Solving for the strain along [0001] under uniaxial stress at which ScIn3O6 (R3) reaches a target volume per atom

The question is at which strain along [0001] under uniaxial stress the volume per atom of ScIn3O6 (R3) reaches 12.903 Å³. A tolerance of 0.010 Å³ is allowed. Calculations with MACE-MPA-0 in MACE answer it. The search is limited to the settings -3, -2, -1 and 0 %.

We start at −1 %. The result is 12.869 Å³.
The value so far is too low. We know that stretching a crystal usually gives it more volume. The next setting is therefore 0 %. It gives 12.932 Å³.
Setting −1 % and setting 0 % sit next to each other. Their results enclose 12.903 Å³. Neither is within the tolerance. We report 0 %, which gives 12.932 Å³. The target would be reached at about −0.5 % by linear interpolation.